## Screening crystals that contain aluminium for a chosen elastic constant C11

Among 14 crystals that contain aluminium, we look for one whose elastic constant C11 equals 134 GPa to within 10 GPa. The elastic constant C11 is calculated with SevenNet-0 in SevenNet, one candidate after another. From earlier calculations we already know the formation energy of each candidate, as listed in the following table.

| candidate | structure | formation energy (eV/atom) |
|---|---|---|
| YScAl2In2N6 | P3m1 | -0.80 |
| ScTiAl2O6 | R3 | -3.06 |
| AlCuAgRh | F-43m | -0.27 |
| Al2Ga4SbN5 | P3m1 | -0.63 |
| Al2CoPtRu2 | P4mm | -0.49 |
| LaLu2AlO6 | R3 | -3.36 |
| Al2Ga5Sb4P3 | R3m | -0.25 |
| AlGaCdS4 | I-4 | -0.84 |
| LaLuAl2O6 | P4/mmm | -3.25 |
| Zr10Al3Sn3 | P-62m | -0.48 |
| ScAl2 | cubic Laves | -0.52 |
| Sm2TiAlO6 | R-3 | -3.22 |
| AlGaInN3 | P3m1 | -0.55 |
| Al2RhRu | P4/mmm | -0.93 |

Since earlier results for crystals that contain aluminium mostly pair a higher formation energy with a lower elastic constant C11, we can use the formation energy to steer the search among these candidates.

Our first choice is Al2Ga5Sb4P3, for which we obtain 73 GPa. To raise the result, a candidate with a lower formation energy is selected: Al2RhRu (-0.93 eV/atom), giving 254 GPa. The straight line through the two most recent results reaches the target at a formation energy of about -0.48 eV/atom. Choosing the nearest remaining crystal, Zr10Al3Sn3 with -0.48 eV/atom, we find 148 GPa. Since the result is too high, AlCuAgRh comes next. Its formation energy of -0.27 eV/atom is higher. The calculation gives 136 GPa. That falls within the tolerance, so the search ends here with this crystal after four runs.